For MgSnS2 (P4mm), the aim is a density of 3.475 g/cm³, within 0.030 g/cm³, by adjusting the pressure. Each run is calculated with rev-vdW-DF2 in Quantum ESPRESSO. Calculations are available only at 0, 1, 2 and 4 GPa.

Starting at 1 GPa, the result is 3.649 g/cm³. The result is too high, and because pressure raises the density, the search moves to 0 GPa, where the value is 3.491 g/cm³. This falls within the tolerance, which concludes the search.